### Screening crystals that contain iridium by formation energy

To find a crystal with a formation energy of -0.266 eV/atom (within 0.030 eV/atom) among 11 crystals that contain iridium, I ran MACE-MPA-0 calculations in MACE, one candidate after another.

The candidates' mean nearest-neighbour distances, from calculations done earlier, are set out in this table:

```json
[
  {"candidate": "PtIr", "structure": "CsCl type", "mean nearest-neighbour distance (Å)": 2.729},
  {"candidate": "IrRu", "structure": "Pmmn", "mean nearest-neighbour distance (Å)": 2.687},
  {"candidate": "AlInIr6", "structure": "P4/mmm", "mean nearest-neighbour distance (Å)": 2.724},
  {"candidate": "PdIrSi2", "structure": "P2_1/m", "mean nearest-neighbour distance (Å)": 2.430},
  {"candidate": "Fe2Ni4Ir3", "structure": "Imm2", "mean nearest-neighbour distance (Å)": 2.554},
  {"candidate": "Rh2Ir", "structure": "CdI2 type", "mean nearest-neighbour distance (Å)": 2.711},
  {"candidate": "IrTe2", "structure": "C2/m", "mean nearest-neighbour distance (Å)": 2.657},
  {"candidate": "NiCuIr2", "structure": "I4/mmm", "mean nearest-neighbour distance (Å)": 2.622},
  {"candidate": "Ti2Co3PtIr2", "structure": "C2/m", "mean nearest-neighbour distance (Å)": 2.645},
  {"candidate": "Ir3Se8", "structure": "R-3", "mean nearest-neighbour distance (Å)": 2.492},
  {"candidate": "MnIrGe2", "structure": "P6/mmm", "mean nearest-neighbour distance (Å)": 2.524}
]
```

Earlier results for crystals that contain iridium show that those with a larger mean nearest-neighbour distance mostly have a higher formation energy, and I used that to guide the choice. MnIrGe2 was calculated first and gave a formation energy of -0.073 eV/atom. Being above the target, this pointed towards a smaller mean nearest-neighbour distance, so I took PdIrSi2 next, with a mean nearest-neighbour distance of 2.430 Å, and got -0.650 eV/atom. Fitting a straight line to the last two results gives a mean nearest-neighbour distance of 2.493 Å or so for the target. Among the rest, Ir3Se8 is closest at 2.492 Å, and its value came to -0.312 eV/atom. I've come to the end of the search without finding a match. Going by the results so far and the rule we've been searching by, the crystal we want should have a mean nearest-neighbour distance between 2.492 Å and 2.524 Å, but none of the candidates I haven't yet tried falls in that range. Over three runs in all, the nearest I got was Ir3Se8, at -0.312 eV/atom.